Calculations with r2SCAN+rVV10 in VASP were made one candidate at a time to find which of 13 sheets that contain selenium had an electron affinity of 3.95 eV, with a tolerance of 0.07 eV. The crystal structures had been relaxed beforehand with PBE+D3(BJ).

The band gap of each candidate was known from earlier calculations and is listed in the following table.

```
candidate                             form  band gap (eV)
PtSe2                             2 layers          0.357
Bi2TeSe2                          3 layers          0.890
Bi2Se2S                           2 layers          0.749
W2TeSe3                           2 layers          1.135
WSe2         turned 180°, Se over a hollow          1.494
SnSe2                             3 layers          0.903
Al2SeS                        single layer          2.365
ZrSnSe2S2                         2 layers          0.000
HfSeS                             3 layers          0.892
Hf2TeSe3                          2 layers          0.149
Bi2Sb2Te5Se                       2 layers          0.524
BiSb3Te5Se                        2 layers          0.496
GaSe                              3 layers          1.659
```

Among sheets that contain selenium, a larger band gap had mostly gone with a smaller electron affinity in earlier results. The choice of candidates followed this trend.

1. For PtSe2, the first candidate, the electron affinity was 4.71 eV.
2. Since the result was too high, the search moved to SnSe2, a crystal with a larger band gap of 0.903 eV. Its value was 5.34 eV.
3. For SnSe2, the value moved away from the target rather than toward it. This showed that the band gap did not decide everything, and the search was continued. Since the result was too high, the search moved to Al2SeS, a crystal with a larger band gap of 2.365 eV. Its value was 3.94 eV.

The crystal examined last was accordingly the one being looked for.